Searching over the biaxial strain in the (0001) plane for a chosen density of NaMo6Se8 (R-3)

The question is at which biaxial strain in the (0001) plane the density of NaMo6Se8 (R-3) reaches 6.231 g/cm³, within 0.020 g/cm³. I answered it with calculations using PET-MAD-S 1.6 in UPET. Keep in mind that calculations could only be done for -2.4, -1.2, 0, +1.2 and +2.4 %.

At -2.4 %, the first calculation comes out at 6.592 g/cm³. Here the physics helps: stretching a crystal usually lowers its density. With the current value too high, the search moves to -1.2 %, giving 6.477 g/cm³. Drawing a straight line through the last two points puts the target near +1.4 %. At +1.2 %, the closest setting available, the result is 6.239 g/cm³. Close enough: the result is within tolerance, and three runs were needed in total.